PBEsol calculations in Quantum ESPRESSO locate the biaxial strain in the (001) plane that gives K2NbSbO6 (P4/mmm) a minimum direct gap of 1.62 eV, within 0.02 eV. The setup permits calculations at -2.4, -1.6, -0.8 and 0 % and at no other settings.

At 0 %, the first run yields 1.35 eV. The search opens at the extreme end of the range, and the result there is too low. That leaves settings on one side only. We run -0.8 % next and obtain 1.49 eV. The linear estimate from the last two runs puts the target near -1.54 %. We run the closest setting, -1.6 %, and get 1.62 eV. The result lies within the tolerance, which ends the search after three runs.